The aim is to find the strain along [100] under uniaxial stress at which the band gap of BeO (P4_2/mnm) reaches 7.099 eV, within 0.004 eV. This is determined by calculations with PBEsol in Quantum ESPRESSO. Calculations are available only at the following settings: -3, -2, -1 and 0 %.

The first run, at -2 %, gives 7.175 eV. As the value is too high and its dependence on the setting is not yet known, the next run is made at 0 %, with the result 7.101 eV. This result is within the tolerance, and the search ends after two runs.